We search 13 crystals of space group I4mm for a formation energy of −2.32 eV/atom, allowing 0.10 eV/atom. The candidates are calculated one after another with PBEsol, using VASP 6.6.1. The table below lists the mean nearest-neighbour distance of every candidate, taken from earlier calculations.

```
candidate       mean nearest-neighbour distance (Å)
TaNb3Ge4Sb2As2                                 2.69
KNa2CuO2                                       2.11
In2Ni3Au                                       2.52
Ti3W4                                          2.65
Cs2TeICl5                                      2.85
HgSnPb3S5                                      2.76
SrPt2BiP                                       2.65
SrTaZnO4                                       2.00
BaCuSnSe4                                      2.75
BaSrTi2O6                                      2.08
BaCuSnS4                                       2.58
BaCuSnO4                                       2.11
ZrHfPb2O6                                      2.13
```

Among crystals of space group I4mm, a larger mean nearest-neighbour distance mostly goes with a higher formation energy, according to earlier results. We use this to choose the next candidate. Our first choice is In2Ni3Au, and its formation energy is −0.06 eV/atom. The value exceeds the target, which points to a crystal with a smaller mean nearest-neighbour distance. SrTaZnO4 has 2.00 Å, and its calculation gives −2.36 eV/atom. Since this result lies within the tolerance, this crystal is the one sought.